Target: a minimum direct gap of 1.57 eV ± 0.06 eV for SiSn3O8 (P2/m). Parameter varied: pressure. Method: PBEsol, VASP 6.6.1. Only the settings 0, 5, 10 and 20 GPa are available for the calculations.

Run 1, at 10 GPa, gives 1.86 eV.

With the result above the target and only one point available, a probe at 5 GPa follows and yields 1.61 eV.

That lies within the tolerance, and no further runs are needed.